**Finding the strain along [100] under uniaxial stress at which Ti3NbSi3Ge (Pm) reaches the wanted mean nearest-neighbour distance**

The question is at which strain along [100] under uniaxial stress the mean nearest-neighbour distance of Ti3NbSi3Ge (Pm) reaches 2.5775 Å, within 0.0009 Å. I answer it with PBEsol calculations in the unnamed code. I can run the calculations at -1, 0, +1 and +2 % and at no other settings.

Starting at +1 %, I get a value of 2.5714 Å.
That is too low, and one run does not tell me which way to go, so I make a second run at +2 %. It gives 2.5662 Å.
The linear estimate from the last two runs puts the target at about -0.2 %. At 0 %, the closest setting I can use, the value is 2.5771 Å.
That is within the tolerance, and the search stops here.

The table below lists all the runs I describe above, in the order I ran them.

```
strain (%)	mean nearest-neighbour distance (Å)
1	2.5714
2	2.5662
0	2.5771
```